Aim: to find the biaxial strain in the (001) plane at which the density of PdPtSiGe (Pm) reaches 10.983 g/cm³, within 0.020 g/cm³. Method: PET-OMAD-S calculations in UPET 0.3.1. No setting other than -2, -1, 0, +1 and +2 % can be used in the runs.

The first run is made at 0 % and gives 10.877 g/cm³. At this stage the result is too low, and stretching a crystal usually lowers its density. Setting −2 % is therefore run next. It gives 11.068 g/cm³. A straight line through the last two runs reaches the target at about −1.1 %. The nearest available setting is −1 %, which gives 10.973 g/cm³. The result agrees with the target of 10.983 g/cm³ to within the tolerance, so the search is complete after three runs.